**Screening of crystals that contain rubidium by band gap**

To identify which of 13 crystals that contain rubidium had a band gap of 4.6 eV within 0.2 eV, the candidates were calculated individually with HSE06@PBE in GPAW 26.7.0. Before these calculations, the structures were relaxed with PBE. The table below gives the known mean atomic mass of each candidate.

```
candidate,structure,mean atomic mass (u)
RbLiBi2O4,C2,71.8
RbPbCl3,cubic perovskite,79.8
CsRbTl2Bi4O8,C2,99.4
RbNaTa2O6,P4/mmm,56.6
RbAu2Br3,Cmcm,119.9
Rb2Sn2O3,R-3m,65.2
RbLiTa2O6,R3m,55.0
RbLuSO,R3m,77.1
Rb8SeS3,Pm-3m,71.6
RbK3Cd4Cl12,Im-3m,53.9
CsRbCl2O6,R3m,38.5
CsRbGeF6,P3m1,45.0
Rb4SnO4,P-1,58.3
```

For crystals that contain rubidium, previous results indicated that the mean atomic mass and the band gap mostly moved in opposite directions, those with a higher mean atomic mass having a smaller band gap. This informed the selection.

For RbAu2Br3, the first candidate, the calculated band gap was 2.3 eV.

Being too low, the result led to the choice of RbPbCl3, a crystal with a lower mean atomic mass of 79.8 u, which yielded 2.8 eV.

The value lay below the target, so the search moved to a lower mean atomic mass. For Rb4SnO4, with 58.3 u, the calculation gave 3.7 eV.

To raise the result, a candidate with a lower mean atomic mass was selected, namely CsRbGeF6 (45.0 u). It gave 8.1 eV.

A straight line through the last two results put the target at a mean atomic mass of about 55.6 u. Of the candidates left, RbLiTa2O6 came nearest, at 55.0 u, and it gave 4.5 eV.

This crystal satisfied the requirement of 4.6 eV, and the search closed after five runs.